Searching crystals of the WC type for one with the wanted maximum zone-centre phonon frequency without LO shift

I went looking among 14 crystals of the WC type for one with a maximum zone-centre phonon frequency without LO shift of 309.09 cm⁻¹ (tolerance 10.00 cm⁻¹), running UPET 0.3.1 with PET-OMAD-S on one candidate after another. I already had the mean atomic mass for all of them:

| candidate | mean atomic mass (u) |
|---|---|
| YTe | 108.25 |
| NbP | 61.94 |
| IrRu | 146.64 |
| LiPd | 56.68 |
| CuPt | 129.31 |
| ZrS | 61.64 |
| TaN | 97.48 |
| AuPt | 196.03 |
| CuRu | 82.31 |
| TiS | 39.96 |
| WC | 97.93 |
| TaP | 105.96 |
| VSe | 64.96 |
| HfS | 105.28 |

The choice was guided by earlier results on crystals of the WC type: those with a higher mean atomic mass mostly have a lower maximum zone-centre phonon frequency without LO shift.

I started with NbP, whose maximum zone-centre phonon frequency without LO shift came out at 363.76 cm⁻¹.

That was too high. I tried VSe next, with a mean atomic mass of 64.96 u, which is higher, and found 305.56 cm⁻¹.

So this one fits, and I did not need to look further.